Selecting one of the crystals that contain gold by its minimum direct gap

The question was which of 12 crystals that contain gold had a minimum direct gap of 0.9 eV, within 0.1 eV. The minimum direct gap was calculated with PBE+D3(BJ) in Quantum ESPRESSO 7.5, one candidate at a time.

Earlier calculations had already given the formation energy for every candidate. These values are collected below.

```
candidate	structure	formation energy (eV/atom)
AuSO3	P2_1/m	-0.386
Li3AuH4O4	Cm	-1.278
CuAuO4F2	C2	-0.444
AlAuBr2Cl2	Cm	-0.917
CuAuICl	Pmm2	-0.103
AgAuICl	Pmm2	-0.197
AuBiCl4	C2/m	-0.663
InAuCl4	R-3m	-0.647
NaAuICl	Pmm2	-0.824
AuBiH4O4	P2/m	-0.835
LiAuI4	P2_1/c	-0.735
AlAuSe2	Pmn2_1	-0.347
```

The selection was guided by earlier results for crystals that contain gold, in which the minimum direct gap was mostly smaller where the formation energy was higher.

The search began with AuBiH4O4, which gave 2.6 eV. This was too high, so a crystal with a higher formation energy was taken next: AgAuICl, whose formation energy was −0.197 eV/atom. It gave 0.2 eV. A straight line through the two most recent results met the target at a formation energy of about −0.383 eV/atom. Since AuSO3 came nearest with −0.386 eV/atom, it was taken next and gave 0.4 eV. A linear estimate from the last two results placed the target near a formation energy of −0.859 eV/atom. The closest remaining candidate was NaAuICl, with −0.824 eV/atom, which gave 1.3 eV. By a linear estimate through the last two results, the target lay at a formation energy of about −0.629 eV/atom. Of those not yet calculated, InAuCl4, at −0.647 eV/atom, came closest. It gave 1.6 eV. The result for InAuCl4 moved away from the target, against the rule of thumb, so the formation energy was not all that counted. The search went on. As the value was above the target, CuAuO4F2 was calculated next, having a higher formation energy, −0.444 eV/atom. It gave 0.9 eV. With this, the crystal in question had been found, and the search concluded.